# The mean nearest-neighbour distance of crystals that contain tantalum and the search for a target value

The task is to find, among 9 crystals that contain tantalum, a crystal with a mean nearest-neighbour distance of 1.775 Å within 0.020 Å. We calculate one candidate after another with r2SCAN, using VASP 6.6.1.

Each candidate comes with a known mean atomic mass, listed in the table below.

\begin{tabular}{lrr}
\hline
candidate & structure & mean atomic mass (u) \\
\hline
TaBC2 & P3m1 & 53.95 \\
TaMo2N3 & P-3m1 & 69.15 \\
TaAsO4 & P-4m2 & 53.31 \\
TaInSe2 & P-6m2 & 113.43 \\
Na3TaO8 & I-42m & 31.49 \\
TaNb3As2N2 & Cm & 79.69 \\
Ta3W3N4 & P4mm & 115.04 \\
Ta2O5 & Pmmn & 63.13 \\
Hf2TaNb2C5 & C2/m & 78.38 \\
\hline
\end{tabular}

To choose the next candidate, I rely on earlier results for crystals that contain tantalum: those with a higher mean atomic mass mostly have a larger mean nearest-neighbour distance.

The first candidate is TaAsO4, and its mean nearest-neighbour distance is 2.018 Å. Since the last value is too high, the next candidate is Na3TaO8, with a lower mean atomic mass of 31.49 u. We obtain 1.763 Å. The search stops here, after two runs, because this crystal meets the target closely enough.